The aim was a transverse strain of −0.7 % for Cd2SeS (P-4m2), within 0.1 %, by varying the strain along [100] under uniaxial stress. Calculations used PBE in VASP 6.6.1. Only -2, -1, +1 and +2 % are available as settings for the runs.

At +1 %, the result is −0.3 %.

The current result is too high. Because a crystal that is stretched in one direction usually shrinks across it, the search moved to +2 %, which gave −0.7 %.

The target was −0.7 %, and this result is within the tolerance. The search ended after two runs.